TaCrSe2S2 (P3m1): finding the biaxial strain in the (0001) plane that gives a chosen in-plane stress

Which biaxial strain in the (0001) plane brings the in-plane stress of TaCrSe2S2 (P3m1) to -3.399 GPa, within 0.300 GPa? Calculations with rev-vdW-DF2, carried out in Quantum ESPRESSO 7.5, settle this. Only the settings -1.5, -0.75, +0.75 and +1.5 % can be computed.

The search starts at +1.5 %, where the value is 3.076 GPa. The current value is too high. Since more stretching needs more tensile stress, the setting should move accordingly. The next run uses +0.75 %. Its value is 1.599 GPa. The last two runs define a straight line. It meets the target at roughly -1.79 %, so the next run is at -1.5 %. The value is -3.582 GPa. With this result the target is met within the tolerance. In total the search took three runs.